At which biaxial strain in the (001) plane does the volume per atom of W3Mo2 (C2/m) come to 16.19 Å³? The tolerance is 0.03 Å³. To answer this, I ran r2SCAN calculations in VASP. The set of possible settings is -1.6, -0.8, 0, +0.8 and +1.6 %, and no others can be run.

The first calculation is at 0 %. The result is 15.86 Å³. So far the result is too low. Since stretching a crystal usually gives it more volume, the next setting should be +0.8 %. The run with +0.8 % gives 16.02 Å³. A straight line through the last two runs reaches the target at about +1.65 %. The nearest available setting is +1.6 %. It gives 16.18 Å³. This is within the tolerance. The search is complete.